## Sifting through crystals of space group C2/m for a given formation energy

The search here runs through 10 crystals of space group C2/m, looking for a formation energy of -1.4891 eV/atom within 0.0600 eV/atom. Each candidate is calculated in turn with SevenNet-l3i5, using SevenNet. The table below lists the mean nearest-neighbour distance of each candidate, taken from earlier calculations.

| candidate | mean nearest-neighbour distance (Å) |
|---|---|
| AlGaAg2O4 | 2.0837 |
| Y6ScInN8 | 2.3990 |
| Zr3Hf2S10 | 2.5725 |
| Ge3Bi2Te3Se3 | 2.8954 |
| Ga3AlN4 | 2.0829 |
| Ca4NbPS8 | 2.4978 |
| Au2PdPt12 | 2.8048 |
| Sc5Al2P7 | 2.5699 |
| AgPt2Ir | 2.7315 |
| HfGa6W | 2.6995 |

Earlier results for crystals of space group C2/m show that those with a larger mean nearest-neighbour distance mostly have a higher formation energy as well, which helps guide the choice.

To begin, AgPt2Ir is calculated. Its formation energy is 0.1724 eV/atom.

Above the target, then. Next in line is AlGaAg2O4, chosen for its smaller mean nearest-neighbour distance of 2.0837 Å, and it gives -1.5010 eV/atom.

That matches the target of -1.4891 eV/atom, so this crystal is the one sought.